This search targets a mean nearest-neighbour distance of 2.219 Å, within 0.002 Å, for FeSi (P2_13), varying the pressure. All runs use LDA in SIESTA. Calculations are available only at the following settings: 0, 4, 8, 12 and 16 GPa.

At 0 GPa, the first run yields 2.245 Å.
It is known that pressure usually brings the atoms closer together. As the value was too high, the search moved to 8 GPa, and the result was 2.228 Å.
The linear estimate from the last two runs is about 12.2 GPa. The run is made at 12 GPa, the nearest available setting, and gives 2.220 Å.
The result agrees with the target of 2.219 Å within the tolerance, so no further runs were made.

The table below lists all runs described above, in the order in which they were made.

```
pressure (GPa)  mean nearest-neighbour distance (Å)
0                                             2.245
8                                             2.228
12                                            2.220
```